Screening point defects in crystals that contain selenium by change in volume per atom

Using rev-vdW-DF2 in VASP 6.6.1, I calculated the change in volume per atom for one candidate at a time, to find which of 11 point defects in crystals that contain selenium reaches -0.862 % within 0.100 %.

From earlier calculations, the distance to the site's neighbours of every candidate is already known. The values are as follows.

| candidate | crystal structure | defect | mean distance to neighbours (Å) |
|---|---|---|---|
| SnSeS | P3m1 | 11.1% As | 2.729 |
| MoTeSe | P6_3mc | P-doped, cell of 24 atoms | 2.422 |
| Ta3MoSe8 | Cm | 12.5% P | 2.455 |
| GeSnSe2 | Pmn2_1 | Te-doped, cell of 32 atoms | 2.967 |
| Hf2Se3S | P3m1 | Zr-doped, cell of 24 atoms | 2.687 |
| GaSe | P-6m2 | Nb-doped, cell of 32 atoms | 2.531 |
| Cd2TeSe | P4/nmm | 12.5% Ga | 2.968 |
| SnSe | Pnma | 12.5% Al | 2.492 |
| CdPbSeS | P3m1 | Ag-doped, cell of 36 atoms | 2.830 |
| ZrSnSeS3 | P3m1 | P-doped, cell of 24 atoms | 2.589 |
| ZrVSe2S2 | P-3m1 | 12.5% As | 2.507 |

Among point defects in crystals that contain selenium, a larger distance to the site's neighbours has mostly gone together with a larger change in volume per atom in earlier results, and this guided the search.

The first calculation, for ZrVSe2S2 with 12.5% As, gave -1.598 %. Since this falls short of the target, I turned to a crystal with a larger distance to the site's neighbours, namely P-doped ZrSnSeS3 (2.589 Å), and obtained -1.885 %. The value for P-doped ZrSnSeS3 departed from the target rather than approaching it. The distance to the site's neighbours therefore cannot be all that matters, but the search continued. As the value was too low, I moved to SnSeS with 11.1% As, whose distance to the site's neighbours of 2.729 Å is larger. It gave -1.342 %. A straight line through the last two results puts the target at a distance to the site's neighbours of about 2.853 Å. Of the candidates left, Ag-doped CdPbSeS comes nearest, at 2.830 Å, and it gave -0.811 %. That result identifies the crystal I was looking for, and no further candidates were examined.